For Si2N2O (Cmc2_1), the thickness of a film with (110) faces is varied until the electron affinity reaches 2.551 eV within 0.007 eV. Each run is an r2SCAN calculation in GPAW 26.7.0. The data set covers 4.7, 9.4, 14.2 and 18.9 Å and no intermediate settings.

First, at 4.7 Å: 2.969 eV. Starting from an end of the range produced a value that was too high, so all remaining candidates lie on one side. Next in line is 14.2 Å, with a result of 2.548 eV. With the target of 2.551 eV met within the tolerance, the search ends.